### Looking through crystals of three elements for a target minimum direct gap

This search goes through 9 crystals of three elements, calculating one minimum direct gap at a time with HSE12s in VASP 6.6.1, until one comes within 0.06 eV of 2.01 eV. The structures used here come from an earlier relaxation with r2SCAN+D3(BJ), not with the method of the present calculations. The table below lists the mean atomic mass of each candidate, which is already known.

| candidate | structure | mean atomic mass (u) |
|---|---|---|
| Al2TeSe | P-3m1 | 65.13 |
| ZrSeS | P3m1 | 67.42 |
| Ga2TeSe | P-3m1 | 86.50 |
| In2TeSe | P-3m1 | 109.05 |
| As3PSe6 | Pm | 72.96 |
| As3PTe6 | Pm | 102.13 |
| As3PS6 | Pm | 44.81 |
| W2TeS3 | C2/m | 98.58 |
| SiSbTe3 | R-3 | 106.53 |

In earlier results for crystals of three elements, the mean atomic mass and the minimum direct gap mostly move in opposite directions, so a higher mean atomic mass points to a smaller minimum direct gap. This guides the choice.

The search starts with Al2TeSe, which gives 2.21 eV. Since the result is above the target, we look for a higher mean atomic mass. As3PSe6, at 72.96 u, gives 0.55 eV. Drawing a straight line through the previous two points, the target should be near a mean atomic mass of 66.07 u. The nearest remaining candidate is ZrSeS, at 67.42 u, which gives 2.12 eV. The search ends without finding the crystal. As the rule guiding the search and the results so far suggest, its mean atomic mass should be between 67.42 u and 72.96 u. No candidate that has not yet been tried lies in this interval. Of the crystals computed, ZrSeS gave the closest value, 2.12 eV.